Here we search 11 crystals of space group P2/m for a volume per atom of 15.902 Å³ within 0.300 Å³. We run PET-OMAD-S calculations in UPET, one candidate after the other. The table below lists the mean atomic mass of each candidate, which is already known.

| candidate | mean atomic mass (u) |
|---|---|
| Zn3Ga3Pt4 | 118.6 |
| PtSnS4 | 73.7 |
| V2PNO | 32.6 |
| YSc5N6 | 33.1 |
| AlIn3Cu4O8 | 47.1 |
| ZrW2MoN4 | 76.4 |
| Hf5Nb3N8 | 80.2 |
| NbVMo2 | 83.9 |
| Nb7V | 87.7 |
| Si3SnO8 | 27.6 |
| Zr2TiN3 | 45.4 |

Earlier results for crystals of space group P2/m show that those with a higher mean atomic mass mostly have a larger volume per atom. We use this to guide the choice.

Our first calculation is for AlIn3Cu4O8, with a result of 12.680 Å³. We fell short, so next comes ZrW2MoN4, whose mean atomic mass of 76.4 u is higher. Its result is 10.369 Å³. This is a reminder that mean atomic mass is only a guide. The result for ZrW2MoN4 went the wrong way, and the search goes on. Since we are below the target, we move to a higher mean atomic mass. The candidate is Zn3Ga3Pt4 (118.6 u), and it gives 15.991 Å³. This crystal meets the target of 15.902 Å³ within the tolerance, so it is the one we were looking for. The search took three runs.